To see where the volume per atom of Mg4Zn3O7 (Imm2) comes to 9.73 Å³ within 0.02 Å³, I varied the biaxial strain in the (010) plane and calculated each case with MACE-MPA-0+D3(BJ) in MACE. I can't choose the setting freely. The runs can be done at 0, +1, +2 and +3 % and at no other values.

The first calculation was at 0 %. It came out at 9.61 Å³.

The value so far was too low. Since stretching a crystal usually gives it more volume, I knew which side to go to, and the next run at +1 % gave 9.72 Å³.

That falls within the tolerance, so I did not need further runs. It took two runs in all.